The question is which of 9 single layers reaches an effective hole mass of 0.68 mₑ, to within 0.03 mₑ. Each candidate is calculated in turn using LDA in FLEUR MaX-R8.1. All structures used here had first been relaxed with PBE+D3(BJ).

For each candidate, the minimum direct gap was already available from earlier calculations:

| candidate | minimum direct gap (eV) |
|---|---|
| WSe2 | 1.66 |
| ZrNCl | 2.07 |
| WSeS | 1.80 |
| MoS2 | 1.78 |
| MoSe2 | 1.56 |
| PbI2 | 2.78 |
| SnS2 | 1.66 |
| CdCl2 | 3.68 |
| CdI2 | 2.50 |

Earlier results for single layers show that those with a larger minimum direct gap mostly have a larger effective hole mass. This was used to guide the choice of the next candidate.

The first candidate is CdCl2, and its effective hole mass comes out as 1.04 mₑ.

The result is above the target, so we choose a crystal with a smaller minimum direct gap, namely CdI2 (2.50 eV). It gives 0.69 mₑ.

The search stopped here, since this crystal gives the required value within the tolerance.